At which strain along [0001] under uniaxial stress does the electronic permittivity of MgZnO2 (R-3m) come to 4.065, within 0.005? We answer this with PBE calculations in VASP 6.6.1. Calculations are available only at 0, +1.5, +3 and +4.5 %.

We begin at +3 %, which gives 4.121.

The value is too high. One run cannot indicate the direction, so we add a second run at +1.5 %, which gives 4.090.

The linear estimate from the last two runs places the target near +0.3 %. We run at 0 %, the closest available setting, and obtain 4.066.

This result lies within the tolerance, which ends the search after three runs.